The task is to find, among 11 crystals that contain tantalum, a crystal with a longitudinal speed of sound of 5.827 km/s, within 0.050 km/s. We calculate the longitudinal speed of sound for one candidate after another, with r2SCAN in the unnamed code. The following table shows the mean atomic mass for all candidates, taken as known.

```
candidate,structure,mean atomic mass (u)
TaAl5CuW,P4/mmm,70
Ta2MoN3,P-6,83
Ta2NbSiC4,P3m1,66
ZrTa2SiC4,P3m1,66
TaMo2,I4/mmm,124
TiTaRu2,P4/mmm,108
Hf2TaC2N,P3m1,96
TaGe,rock salt,127
Ta2Re3,R-3m,184
Ta2VWC2,P3m1,103
TaNbP2,Imm2,84
```

Among crystals that contain tantalum, a higher mean atomic mass has mostly gone together with a lower longitudinal speed of sound in earlier results. This helps us decide which candidate to try next.

We start the search with TiTaRu2 and obtain 5.598 km/s. This is too low, so we turn to a crystal with a lower mean atomic mass: TaNbP2, whose mean atomic mass is 84 u. It gives 6.348 km/s. The last two results give a linear estimate. The target should lie at a mean atomic mass of about 101 u. Among those left, Ta2VWC2 is closest at 103 u. It yields 5.831 km/s. Since this falls within the tolerance, this crystal is the answer, found after three runs.